**Screening crystals that contain copper by formation energy**

Which of 10 crystals that contain copper has a formation energy of -0.5520 eV/atom, within 0.0800 eV/atom? The formation energy is calculated with HSE06 in the unnamed code, one candidate at a time. The mean atomic mass of each candidate is already known:

| candidate | structure | mean atomic mass (u) |
|---|---|---|
| InCu7 | Fm-3m | 69.96 |
| Cu2HgSiSe3S | Cm | 78.09 |
| Cu2Mo | P6/mmm | 74.35 |
| AlGaCu2O4 | P2/m | 35.97 |
| SrCu2O3 | Cmmm | 43.78 |
| Al5Cu | C2/m | 33.08 |
| CaCu2SnSe3S | Cm | 69.36 |
| CuAg2Sn3 | R-3c | 105.90 |
| In2CuAu2Sb | R3m | 134.81 |
| Sr4MnCuO6 | C2/m | 47.08 |

Earlier results for crystals that contain copper show that those with a higher mean atomic mass mostly have a higher formation energy. This guides the choice of candidate. For SrCu2O3, the first candidate, the formation energy comes out as -1.2473 eV/atom. Below the target. InCu7 has a higher mean atomic mass, 69.96 u, and gives 0.0008 eV/atom. Linear estimate: a mean atomic mass of about 58.36 u. Nearest remaining candidate: CaCu2SnSe3S, at 69.36 u. Result: -0.8036 eV/atom. The search for -0.5520 eV/atom ends without a match. Results so far and the search rule point to a mean atomic mass between 69.36 u and 69.96 u. None of the remaining candidates lies there. Of all three runs, the one for CaCu2SnSe3S came closest, at -0.8036 eV/atom.